The question here is which of 11 crystals that contain magnesium has an elastic constant C11 of 142.0 GPa, to within 10.0 GPa. I calculated the elastic constant C11 of the candidates one after another with PBE, using VASP 6.6.1.

The following table gives the previously calculated formation energy for each candidate.

| candidate | formation energy (eV/atom) |
|---|---|
| LiMg2Zn (Heusler) | -0.140 |
| MgSiO3 (R-3) | -2.719 |
| Mg2CdSbCl3 (P4/mmm) | -1.011 |
| MgAl (R-3m) | 0.029 |
| Mg4TeSe3 (P-43m) | -1.144 |
| MgTiB2O6 (R-3) | -2.693 |
| Mg2ZnCdO4 (P3m1) | -1.912 |
| MgCd3SeS3 (P3m1) | -0.807 |
| MgZnSe2 (R-3m) | -0.798 |
| Mg2Hg2SeS3 (P3m1) | -0.741 |
| MgS (rock salt) | -1.434 |

The choice of candidates was guided by earlier results for crystals that contain magnesium, in which a higher formation energy was mostly accompanied by a lower elastic constant C11.

I started the search with Mg2Hg2SeS3, whose elastic constant C11 came out as 74.7 GPa. That is too low. Moving to a lower formation energy, I calculated Mg4TeSe3, whose formation energy is -1.144 eV/atom, and found 53.9 GPa. The result for Mg4TeSe3 moved away from the target, contrary to the rule of thumb, so the formation energy is evidently not all that matters. I continued the search nonetheless. With the result too low, I selected MgS, which has a lower formation energy of -1.434 eV/atom. It yielded 140.7 GPa. This crystal is therefore the one I was looking for.